This section locates, by PBEsol calculations in GPAW 26.7.0, the strain along [0001] under uniaxial stress for which the mean nearest-neighbour distance of CdHgTeS (P3m1) equals 2.622 Å within 0.001 Å. Calculations are available only at -1.2, 0, +1.2 and +2.4 %.

We begin at +1.2 %, which gives 2.618 Å.

It is known that stretching a crystal usually moves its atoms apart. As the result was too low, the search moved to +2.4 % and obtained 2.622 Å. With this, the search for 2.622 Å is complete after two runs.